Runs with PBEsol in GPAW are used to find the biaxial strain in the (001) plane at which the band gap of K2PtBr6 (P4/mnc) equals 1.249 eV within 0.007 eV. Calculations are available only at the following settings: 0, +0.75, +1.5 and +2.25 %.

We start at 0 % and obtain 1.345 eV.

Starting at an extreme setting gave a value above the target. The remaining candidates therefore all lie on one side, and +1.5 % is tried next. The result is 1.250 eV.

Here the result meets the tolerance, and the search ends.